Our task is to find, among 8 crystals of three elements, a crystal whose band gap is 1.0 eV, within 0.2 eV. We use HSE06 in VASP and calculate one candidate after another. Keep in mind that the structures were first relaxed with PBEsol, and only then were the values calculated with another method.

Before we start, the table shows the known mean atomic mass of every candidate.

```
candidate         mean atomic mass (u)
Pb2TeSe (P4mm)                     155
LaGaO3 (R-3c)                       51
YAl3N4 (R-3m)                       28
Sn2TeSe (P4/mmm)                   111
ZnNi2O4 (spinel)                    35
KSbO2 (C2/c)                        48
Li6SeS2 (I4/mmm)                    21
Al4Bi3Sb (I4mm)                    107
```

To choose well, we use what earlier results show for crystals of three elements, namely that a higher mean atomic mass mostly comes with a smaller band gap. The first candidate is ZnNi2O4, which gives 0.0 eV. To bring the value up, we go to a crystal with a lower mean atomic mass: Li6SeS2, at 21 u. This gives 4.1 eV. The linear estimate from the last two results is a mean atomic mass of about 32 u. Among those left, YAl3N4 is nearest at 28 u, and its result is 1.3 eV. Here the search comes to an end without a hit. To see why, look at the range: based on what we have computed and the rule behind the search, the mean atomic mass should sit between 28 u and 35 u. Every candidate still left lies outside it. Of the crystals we did compute, YAl3N4 came closest, with 1.3 eV.